Question: which strain along [0001] under uniaxial stress gives TaNb3N4 (P-6m2) a volume per atom of 10.564 Å³, within 0.010 Å³? It is answered by runs with PBEsol in Quantum ESPRESSO. The setting must be one of -1.5, -0.75, 0, +0.75 and +1.5 %, as no other runs are possible.

The first run, at 0 %, gives 10.639 Å³. Here the value is too high. It is known that stretching a crystal usually gives it more volume, so -0.75 % is chosen next. The run gives 10.588 Å³. Right direction, too short a step: -1.5 % is tried next and gives 10.537 Å³. Neither -1.5 % nor -0.75 % gives a result within the tolerance, although the target of 10.564 Å³ lies between them and no setting exists in between. The nearer one is -0.75 %, which gives 10.588 Å³. Interpolating linearly, the target would be reached at about -1.10 %.